Target electron affinity within a group of films with (11-20) faces

Among 12 films with (11-20) faces, which one has an electron affinity of 2.25 eV, within 0.09 eV? PBE calculations in GPAW 26.7.0 are run for one candidate at a time.

The band gap of each candidate is known from earlier calculations. The table lists them.

\begin{tabular}{lrrr}
\hline
candidate & crystal structure & film & band gap (eV) \\
\hline
Ca2NF(11-20) & R-3m & 7.1 Å & 0.9 \\
Al2GaSb2As(11-20) & P3m1 & 8.6 Å & 0.8 \\
Al2AsP(11-20) & R3m & 9.9 Å & 0.9 \\
Ga2SiTe(11-20) & P3m1 & 6.2 Å & 0.6 \\
NaBiTe2(11-20) & R-3m & 6.8 Å & 0.4 \\
Cd2HgSeS2(11-20) & P3m1 & 6.4 Å & 1.3 \\
Ge3Sn(11-20) & R3m & 10.6 Å, H-capped & 0.4 \\
AlGaInP3(11-20) & P3m1 & 8.0 Å & 1.5 \\
AlBPN(11-20) & P3m1 & 6.3 Å & 1.9 \\
GaSb(11-20) & wurtzite & 4.4 Å & 1.4 \\
Na3ICl2(11-20) & P-3m1 & 8.5 Å & 3.4 \\
B2PN(11-20) & P3m1 & 4.3 Å & 0.2 \\
\hline
\end{tabular}

For films with (11-20) faces, earlier results indicate that the electron affinity is mostly smaller where the band gap is larger. The search uses this to decide which candidate to try.

Run 1 is Ge3Sn(11-20). Its electron affinity comes out as 4.02 eV. Above the target. A larger band gap is needed, so AlBPN(11-20) comes next, with 1.9 eV. Its result is 3.39 eV. This is too high. The next candidate is Na3ICl2(11-20), whose band gap is larger, at 3.4 eV. It gives 2.28 eV. This is the one that was looked for, with the target of 2.25 eV met.